# Finding the biaxial strain in the (0001) plane that gives Hf2TiNbN4 (R3m) a chosen volume per atom

We seek the biaxial strain in the (0001) plane at which Hf2TiNbN4 (R3m) has a volume per atom of 10.55 Å³, to within 0.02 Å³. The answer comes from PET-OMAD-S calculations run in UPET 0.3.1. Runs can be carried out at -2, -1, 0, +1 and +2 %, and at no other setting.

At 0 %, the first calculation gives 10.64 Å³. So far the value is too high. The relevant fact is that stretching a crystal usually gives it more volume. Accordingly, -1 % is tried next. Its result is 10.54 Å³. The target of 10.55 Å³ is thus met within the tolerance. The search ends after two runs. The exact target of 10.55 Å³ would correspond to about -0.90 %, by interpolation between the runs.